Among 15 crystals that contain gallium, which one reaches a bulk modulus of 189.59 GPa within 6.00 GPa? SevenNet-l3i5 calculations in SevenNet test one candidate at a time.

The following table lists the formation energy for every candidate, taken from earlier calculations.

| candidate | structure | formation energy (eV/atom) |
|---|---|---|
| HfTiGaCuO6 | R3 | -2.3424 |
| Li4Mg2GaAu | R3m | -0.3428 |
| Ga2Cd3Pt3 | Pmm2 | -0.2912 |
| Sc4AlGaN6 | Cm | -1.4469 |
| Cs2AlGaS4 | C2 | -1.2158 |
| GaIn5N6 | R3 | -0.0302 |
| Ga2SbP | P-4m2 | -0.2272 |
| Ga5As4P | R3m | -0.3593 |
| Ga3SbAs2 | P3m1 | -0.2566 |
| Sc3AlGa4O12 | R3 | -2.5646 |
| AlGa2InO6 | R3 | -2.0227 |
| AlGaI6O18 | P3 | -0.7448 |
| Zn2Al2GaInO8 | C2/m | -2.0954 |
| ScZn2GaIn2O8 | Pm | -1.9098 |
| AlGaCu2O4 | P-3m1 | -1.6979 |

The search is guided by a trend seen in earlier results for crystals that contain gallium: where the formation energy is higher, the bulk modulus is mostly lower.

1. First comes Ga5As4P. Its bulk modulus is 62.47 GPa.
2. The value is too low. With a lower formation energy of -2.0954 eV/atom, Zn2Al2GaInO8 is next and gives 167.64 GPa.
3. The last two results, joined by a straight line, call for a formation energy near -2.4577 eV/atom. Among those left, Sc3AlGa4O12 (-2.5646 eV/atom) is closest. It gives 187.86 GPa.

This is the crystal that was looked for, and the search stops here.